**Finding the biaxial strain in the (001) plane that gives Zn2Al5 (C2/m) a chosen density**

For Zn2Al5 (C2/m), I searched for the biaxial strain in the (001) plane that gives a density of 3.845 g/cm³ within 0.009 g/cm³, using calculations with MACE-MPA-0 in MACE 0.3.16. My calculations are limited to the settings -3, -1.5, 0, +1.5 and +3 %.

The first calculation was at -1.5 %, and the result was 3.930 g/cm³.

The value so far was too high. Since stretching a crystal usually lowers its density, I moved to +1.5 %, which gave 3.841 g/cm³.

Since this lies within the tolerance, I took it as the final result and stopped.

From an interpolation between the runs, 3.845 g/cm³ itself would be reached at about +1.37 %.